## Matching a target electron affinity within films that contain phosphorus

This search covers 12 films that contain phosphorus. The target electron affinity is 3.3 eV, within 0.1 eV. Candidates are calculated one after the other with SCAN in VASP. The structures used here come from a relaxation with PBE. That step came first. Earlier calculations give the band gap of each candidate. The table lists them.

| candidate | crystal structure | film | band gap (eV) |
|---|---|---|---|
| AlGa2P2N(010) | – | 7 Å, P at the surface | 2.0 |
| Mg2PBr(11-20) | R3m | 4.2 Å | 2.2 |
| AlGa2SbPN(010) | – | 7 Å, Sb at the surface | 1.7 |
| GaInAsP(11-20) | R3m | 8.3 Å | 1.4 |
| BP(110) | zinc blende | 6.4 Å | 0.9 |
| In3SbAsP(100) | – | 9 Å, As at the surface | 0.7 |
| Al4GaP5(11-20) | R3m | 5.8 Å | 0.7 |
| Al2PN(11-20) | P3m1 | 3.5 Å | 2.9 |
| InP(10-10) | wurtzite | 14.6 Å | 1.1 |
| Cd2P3Cl(001) | C2/c | 11.3 Å | 0.2 |
| Al2Ga3As3P2(11-20) | R3m | 4.0 Å | 2.1 |
| Al2AsP(11-20) | R3m | 7.9 Å | 1.6 |

Guide for the search: in earlier results for films that contain phosphorus, the electron affinity is mostly smaller where the band gap is larger.

BP(110) is calculated first. The electron affinity is 5.1 eV.

The last result is too high, so the search moves to a larger band gap. Al2PN(11-20) (2.9 eV) gives 3.0 eV.

Too low. So the next candidate has a smaller band gap. This is Mg2PBr(11-20), at 2.2 eV. Result: 3.3 eV.

It meets the target of 3.3 eV within the tolerance. The search stops after three runs.